## Finding the biaxial strain in its plane that gives Bi2Te2Se (single layer) a chosen electron affinity

Our aim is an electron affinity of 4.73 eV for Bi2Te2Se (single layer), within 0.02 eV, by choosing the biaxial strain in its plane. We find the right setting through PBEsol calculations done with VASP 6.6.1. We are restricted here to a fixed set of settings, namely 0, +0.8, +1.6 and +2.4 %.

The first run, at 0 %, gives 4.59 eV. Since the first run sat at an extreme setting and gave too low a value, only one direction is left to search. The next run used +0.8 %. It gave 4.72 eV. Since this falls within the tolerance, the search ends after two runs.